## Sr6GeSnO2 (P4/mmm): lattice parameter c as a function of share of Sr replaced by Ca

The aim was to find the share of Sr replaced by Ca at which the lattice parameter c of Sr6GeSnO2 (P4/mmm) reached 4.7790 Å, within 0.0100 Å. This was determined by calculations with PBEsol in the unnamed code. Only the settings 0, 16.7, 66.7, 83.3 and 100 % were accessible to the calculations.

Starting at 100 %, the calculation gave a value of 4.7174 Å.

Since the first run already lay at an end of the range and fell below the target, the remaining choices lay on a single side. The search moved to 83.3 %, where the result was 4.7448 Å.

Drawing a straight line through the two most recent results gave an estimate of about 62 %. At 66.7 %, the nearest setting available, the value was 4.7792 Å.

This met the target of 4.7790 Å within the tolerance, and no further runs were made.